## Dependence of the band gap of Ga5InTe5Se (single layer) on biaxial strain in its plane

For Ga5InTe5Se (single layer), the biaxial strain in its plane is sought that gives a band gap of 1.39 eV to within 0.01 eV. Each setting is evaluated with PBEsol in SIESTA 5.4.2. Calculations are available only at 0, +0.75, +1.5 and +2.25 %, so the question can be answered only for these settings.

The search begins at 0 %, where the result is 1.43 eV. Because the opening run at the extreme end of the range already produced a value above the target, the search could move in one direction only. At +1.5 % the result was 1.35 eV.

From a straight line through the latest two points, the target is expected at about +0.75 %. The next run therefore uses +0.75 %, the closest available setting, and yields 1.39 eV. In total three runs were needed, as this result falls within the tolerance.